### Finding the share of Ge replaced by Sn that gives GeSeS (P3m1) a set lattice parameter a

The question is which share of Ge replaced by Sn brings the lattice parameter a of GeSeS (P3m1) to 3.7137 Å, within 0.0200 Å. Each run uses PET-MAD-S 1.6+D3(BJ) in UPET. Only the settings 0, 33.3, 66.7 and 100 % are available for runs.

A first calculation at 100 % yields 3.7437 Å. The first run used the extreme setting and gave a value that is too high, so only settings on one side remain. The next is 33.3 %, which gives 3.5852 Å. One side of the target is at 33.3 %, the other at 100 %. The run at 66.7 %, between them, gives 3.6656 Å. Neither 66.7 % nor 100 % gives a result within tolerance of the target, 3.7137 Å, although the target lies between their results. The nearer one is 100 % (3.7437 Å). By a straight line between the two, the target would be reached at about 87 %.